### A target mean nearest-neighbour distance among crystals that contain antimony

Among 14 crystals that contain antimony, we look for one with a mean nearest-neighbour distance of 2.5701 Å, to within 0.0400 Å. Each candidate is calculated in turn with SevenNet-0+D3(BJ), using SevenNet 0.13.0. Each candidate's mean atomic mass is known in advance. Here they are.

```
candidate   structure  mean atomic mass (u)
BiSb3Te3S3         Cm                 105.3
TaSbBr8          P2/m                  94.2
Sb2AsPO8           Pm                  39.8
Bi3SbO7           P-1                  78.2
BiSbTe3           R3m                 142.7
Sb2TeSe          P3m1                 112.5
Sb2Te2O          C2/m                 102.9
GaIn6Sb7           R3                 115.1
InAlSb2           R3m                  96.3
Sb2SeSI2       Pmn2_1                 101.4
Sb2Te3           Pnma                 125.3
KNa4AuSb2        R-3m                  71.4
SbAsTe2S          R3m                  96.8
KNbSb2O6         P4mm                  47.2
```

For crystals that contain antimony, earlier results suggest that where the mean atomic mass is higher, the mean nearest-neighbour distance is mostly larger as well. That points us toward the next candidate. Our first choice is Sb2AsPO8. The result is 1.6996 Å. Too low. The next candidate, Sb2SeSI2, has a higher mean atomic mass of 101.4 u and gives 2.7697 Å. The straight line through the two most recent results meets the target at a mean atomic mass near 89.9 u. So TaSbBr8 is next, at 94.2 u, and it gives 2.5672 Å. This crystal satisfies the requirement, and we can stop after three runs.